Among 8 crystals of space group Pmn2_1, the search looks for a band gap on the k-point mesh of 1.3 eV, within 0.1 eV. Each candidate is calculated in turn with r2SCAN in VASP. The structures used here were relaxed with PBE+U in advance. A gap below 0.1 eV counts as zero.

Known mean atomic masses of the candidates:

```json
[
  {"candidate": "BaTmMn2O6", "mean atomic mass (u)": 51},
  {"candidate": "SrYV2O6", "mean atomic mass (u)": 37},
  {"candidate": "YV2AgO6", "mean atomic mass (u)": 39},
  {"candidate": "CaScMn2O6", "mean atomic mass (u)": 29},
  {"candidate": "Li2CrSiO5", "mean atomic mass (u)": 19},
  {"candidate": "Li5VO4", "mean atomic mass (u)": 15},
  {"candidate": "VTl5O4", "mean atomic mass (u)": 114},
  {"candidate": "Li2FeSiO4", "mean atomic mass (u)": 20}
]
```

Earlier results show a pattern for crystals of space group Pmn2_1. Those with a higher mean atomic mass mostly have a smaller band gap on the k-point mesh, which guides the next pick. For BaTmMn2O6, the first candidate, the result is 0.0 eV. Too low, so next is Li5VO4, with its lower mean atomic mass (15 u). It comes out at 1.3 eV. With this result the search is complete: this crystal meets 1.3 eV.